Finding the pressure that gives Ca (fcc) a chosen density

For Ca (fcc), the pressure is sought at which the density comes to 1.90 g/cm³ (within 0.02 g/cm³). The runs use PET-OMAD-S in UPET. Runs are possible only at the following settings: 0, 1.5, 3 and 6 GPa.

At 0 GPa the first run gives 1.64 g/cm³.

So far the value is too low, and pressure raises the density. Hence the next run uses 1.5 GPa. Result: 1.77 g/cm³.

Drawing a straight line through the last two results puts the target near 3.0 GPa. The run at 3 GPa, the nearest setting, gives 1.89 g/cm³.

The target 1.90 g/cm³ is met within the tolerance, and the search ends.